At which biaxial strain in the (001) plane does the mean nearest-neighbour distance of Cu2O (Pn-3m) come to 1.872 Å, within 0.001 Å? PBE calculations in VASP were used to find out. The calculations could be set up at 0, +1.5, +3 and +4.5 % and at no other settings.

The first run, at 0 %, gave 1.866 Å. It was known that stretching a crystal usually moves its atoms apart. As the current value was too low, the search moved to +3 %, which gave 1.872 Å. The result met the target of 1.872 Å within the tolerance, so no further runs were made.